The target is a phonon-limited hole mobility at 300 K normal to the strained plane of 83.52 cm²/(V s) for TiSiC2 (R3m), within 0.90 cm²/(V s). To find the biaxial strain in the (0001) plane that gives it, runs with PBEsol in Quantum ESPRESSO were made. For the mobility, the bands were fitted to HSE06 in VASP, and the electron–phonon couplings come from a GGA in Quantum ESPRESSO. Runs are restricted to -0.75, 0, +0.75 and +1.5 %, and no intermediate settings can be computed.

A first run at 0 % results in 74.02 cm²/(V s). Too low so far. A single run cannot show the direction, so the next run is at +1.5 %, which gives 83.78 cm²/(V s). That is close enough to 83.52 cm²/(V s), so the search stops after two runs.